**Finding the share of Ni replaced by Fe that gives Ni4Si3Ge (R3) a set lattice parameter c**

The lattice parameter c of Ni4Si3Ge (R3) depends on the share of Ni replaced by Fe. We look for the setting that gives 7.8285 Å, within 0.0020 Å. Each run uses r2SCAN in VASP 6.6.1. We can run the calculation only at 0, 6.25, 12.5 and 25 %.

The first run, at 12.5 %, gives 7.8338 Å. The value is too high. One run does not show which way to go, so we try 25 %. It gives 7.8289 Å. This lies within the tolerance of the target, so the search ends.